To determine at which biaxial strain in the (001) plane the volume per atom of ZnO (rock salt) comes to 9.675 Å³ (within 0.008 Å³), we performed a series of PBEsol calculations with Quantum ESPRESSO. Runs can be carried out only at -1, -0.5, 0, +0.5 and +1 %, with no intermediate settings.

The search starts at 0 % with a result of 9.713 Å³. So far the value is too high. It is known that stretching a crystal usually gives it more volume, and the search therefore continues with -1 %, for which we obtain 9.637 Å³.

A straight line through the last two runs reaches the target at about -0.50 %. The nearest available setting is -0.5 %, which gives 9.675 Å³. This value is within the tolerance, so the search ends after three runs.